Tuning the lattice parameter a of Si2Ge3Sn (P3m1) by pressure

Using VASP with PBEsol, runs at several values of the pressure are made until the lattice parameter a of Si2Ge3Sn (P3m1) is within 0.003 Å of 4.049 Å. Runs are available only at the following settings: 0, 1, 2 and 3 GPa.

The first calculation is done at 1 GPa and comes out at 4.027 Å.

Going to 0 GPa is the natural next step, because the value is too low and pressure usually shortens the lattice parameters. The run at 0 GPa gives 4.047 Å. That is within the tolerance, so the search ends here.